Adjusting the pressure to bring ZrSnS4 (P2/m) to a target lattice parameter c

ZrSnS4 (P2/m): which pressure gives a lattice parameter c of 6.328 Å, to within 0.003 Å? Calculations with LDA in CP2K should answer this. We are restricted to 0, 0.5, 1, 1.5 and 2 GPa. Any other setting cannot be run.

Run 1, at 0 GPa, gives 6.354 Å. As the value is too high and pressure usually shortens the lattice parameters, the search moves to 0.5 GPa. This gives 6.340 Å. Drawing a straight line through the last two points puts the target near 0.93 GPa. The closest setting on offer is 1 GPa. Result: 6.326 Å. This is close enough to 6.328 Å, so the search ends here, after three runs.